**Finding the biaxial strain in the (010) plane that gives Mo2TeSe3 (Imm2) a chosen mean nearest-neighbour distance**

The mean nearest-neighbour distance of Mo2TeSe3 (Imm2) should come to 2.569 Å, within 0.002 Å. The question is which biaxial strain in the (010) plane achieves this. Runs with r2SCAN+D3(BJ) in VASP are used to find out. Settings are fixed in advance. They are -3, -1.5, 0, +1.5 and +3 %, and runs are possible at these only.

First run: at 0 %, the value is 2.559 Å. The value so far is too low. It is known that stretching a crystal usually moves its atoms apart. The next setting is therefore +1.5 %. It gives 2.569 Å. The result meets the target of 2.569 Å within the tolerance. The search stops after two runs.